**Screening of films that contain copper for a specified work function**

Which of 12 films that contain copper has a work function of 4.56 eV, within 0.05 eV? Candidates are calculated one by one, using WC in SIESTA.

Previous calculations provide the mean nearest-neighbour distance for each candidate, as follows.

```json
[
  {"candidate": "InCu2Au3Sn6(110)", "crystal structure": "–", "film": "7 Å, Cu at the surface", "mean nearest-neighbour distance (Å)": 2.8193},
  {"candidate": "Cu3AuPt(001)", "crystal structure": "–", "film": "13 Å, Au at the surface", "mean nearest-neighbour distance (Å)": 2.5629},
  {"candidate": "NiCu3Pt(001)", "crystal structure": "–", "film": "13 Å, Ni at the surface", "mean nearest-neighbour distance (Å)": 2.4614},
  {"candidate": "Cu3Sn(100)", "crystal structure": "Pmmn", "film": "4.3 Å", "mean nearest-neighbour distance (Å)": 2.5720},
  {"candidate": "CuAuSn2(10-10)", "crystal structure": "P-3m1", "film": "11.0 Å", "mean nearest-neighbour distance (Å)": 2.6572},
  {"candidate": "CuO(101)", "crystal structure": "P4_2/mmc", "film": "7.7 Å", "mean nearest-neighbour distance (Å)": 1.8670},
  {"candidate": "Mg3ZnCu2O6(100)", "crystal structure": "–", "film": "13 Å, Cu at the surface", "mean nearest-neighbour distance (Å)": 2.1089},
  {"candidate": "Cu2SnTe3(010)", "crystal structure": "Imm2", "film": "12.9 Å", "mean nearest-neighbour distance (Å)": 2.5841},
  {"candidate": "CuBi(11-20)", "crystal structure": "NiAs type", "film": "8.8 Å", "mean nearest-neighbour distance (Å)": 2.6369},
  {"candidate": "NiCu(001)", "crystal structure": "P4/nmm", "film": "14.1 Å", "mean nearest-neighbour distance (Å)": 2.4496},
  {"candidate": "NiCu2(010)", "crystal structure": "Immm", "film": "8.8 Å", "mean nearest-neighbour distance (Å)": 2.4605},
  {"candidate": "ZrCuSiP(100)", "crystal structure": "P4/nmm", "film": "3.6 Å", "mean nearest-neighbour distance (Å)": 2.3908}
]
```

For films that contain copper, previous results indicate that the work function is mostly smaller where the mean nearest-neighbour distance is larger. The choice of the next candidate follows this trend.

1. First candidate: InCu2Au3Sn6(110), giving a work function of 4.30 eV.
2. The value falls short of the target. We therefore moved to CuAuSn2(10-10), whose mean nearest-neighbour distance is smaller at 2.6572 Å, and obtained 4.25 eV.
3. The result for CuAuSn2(10-10) does not follow the trend with mean nearest-neighbour distance, so the mean nearest-neighbour distance is clearly not all that counts. Next comes NiCu3Pt(001), chosen for its smaller mean nearest-neighbour distance of 2.4614 Å because the last result was too low, and it yields 4.01 eV.
4. Contrary to the rule of thumb, NiCu3Pt(001) took the value further from the target, which shows that more than the mean nearest-neighbour distance is involved. Next comes Mg3ZnCu2O6(100), chosen for its smaller mean nearest-neighbour distance of 2.1089 Å because the last result was too low, and it yields 5.44 eV.
5. The straight line through the two latest results meets the target at a mean nearest-neighbour distance of about 2.3258 Å. Among the remaining crystals ZrCuSiP(100), with 2.3908 Å, is closest, and its result is 4.53 eV.

This crystal fits the target, and the search stops here.